# Which of the films that contain iodine has the wanted electron affinity

This search goes through 11 films that contain iodine to find one with an electron affinity of 2.18 eV within 0.10 eV. Candidates are calculated one by one using r2SCAN in GPAW. Earlier calculations give the band gap for each of the candidates, as listed below.

| candidate | crystal structure | film | band gap (eV) |
|---|---|---|---|
| CaI2(001) | Pnnm | 13.7 Å | 4.155 |
| Ca2PI(11-20) | R-3m | 12.9 Å | 1.794 |
| Cd2P3I(001) | C2/c | 3.7 Å | 1.489 |
| KIO3(11-20) | R3m | 12.3 Å | 3.438 |
| CsK2I3(001) | – | 12 Å, K at the surface | 4.192 |
| NaI(110) | rock salt | 6.8 Å | 3.664 |
| CsI(001) | rock salt | 7.8 Å | 4.611 |
| CsBaI3(010) | Pnma | 10.5 Å | 4.173 |
| Cu2HgI4(101) | I-42m | 16.2 Å | 1.136 |
| AuTeI(001) | P2_1/c | 14.3 Å | 1.127 |
| Cs2PdI6(100) | I4/mmm | 17.7 Å | 0.666 |

We can use a trend from earlier results here. For films that contain iodine, those with a larger band gap mostly have a smaller electron affinity.

First we calculate AuTeI(001) and get 5.02 eV. We are above the target. The next crystal, CaI2(001), has a larger band gap (4.155 eV) and gives 2.24 eV. This crystal meets the target of 2.18 eV within the tolerance, so we stop after two runs.